### Finding the biaxial strain in the (001) plane at which Mg2SeS (P-4m2) reaches a target minimum optical phonon frequency

We look for the biaxial strain in the (001) plane at which Mg2SeS (P-4m2) has a minimum optical phonon frequency of 99.35 cm⁻¹. A difference of 0.60 cm⁻¹ is allowed. The runs use PBEsol in the unnamed code. The available settings are -2, -1, 0, +1 and +2 %. Runs at any other setting are not possible.

At 0 %, the first run gives 96.79 cm⁻¹. We are below the target. To find the direction, we also run at -2 %. This gives 90.31 cm⁻¹. The linear estimate from the last two runs is about +0.8 %. The closest setting we can use is +1 %. There the result is 99.73 cm⁻¹. This is close enough to 99.35 cm⁻¹. The search ends after three runs.